In this example we have 10 crystals of two elements and want to find one whose band gap is 1.41 eV, within 0.20 eV. The band gap is calculated for one candidate at a time, using LDA in the unnamed plane-wave code. The table below lists the shortest interatomic distance of all candidates, taken from calculations done earlier.

```
candidate,structure,shortest distance (Å)
BN,wurtzite,1.55
InAs,zinc blende,2.61
GaN,wurtzite,1.93
HgTe,zinc blende,2.79
Al2O3,corundum,1.84
TiO2,anatase,1.91
Mg2Ge,antifluorite,2.72
SiO2,rutile,1.75
CdSe,zinc blende,2.60
HfO2,fluorite,2.17
```

To choose among the candidates, we rely on earlier results for crystals of two elements. In those, a larger shortest interatomic distance has mostly been accompanied by a smaller band gap. For Al2O3, the first candidate, the result is 6.43 eV. Since the result is too high, the next candidate should have a larger shortest interatomic distance. HgTe, at 2.79 Å, gives 0.00 eV. A linear estimate from the last two results gives a shortest interatomic distance of about 2.58 Å. The closest remaining candidate is CdSe, at 2.60 Å. The result is 0.41 eV. From a linear estimate based on the last two results, the target lies at a shortest interatomic distance of about 2.14 Å. Among those left, HfO2 is nearest (2.17 Å) and gives 3.66 eV. This is where the search finishes, and it finishes without finding the crystal we wanted. From what we have learned so far, and following the rule behind the search, its shortest interatomic distance ought to fall between 2.17 Å and 2.60 Å. None of the remaining candidates has a shortest interatomic distance in that interval, so no further runs are needed. For reference, the best result came from CdSe, at 0.41 eV.